Here the task is to tune the pressure until the volume per atom of GaSb (zinc blende) is 27.1 Å³, within 0.1 Å³. The runs are done with CHGNet 0.3.0+D3(BJ) in the chgnet package. You can only run the calculation at the following settings: 0, 0.5, 1 and 2 GPa.

The first run, at 0 GPa, gives 28.3 Å³.

The current value is too high. We know that pressure lowers the volume per atom. That points to 1 GPa as the next setting, and it gives 27.5 Å³.

The last step went the right way but not far enough, so we go on to 2 GPa. It gives 27.1 Å³.

This is within the tolerance, so the search ends here.

To keep track, every run mentioned above is listed here in the order in which it was made.

```
pressure (GPa)  volume per atom (Å³)
0                               28.3
1                               27.5
2                               27.1
```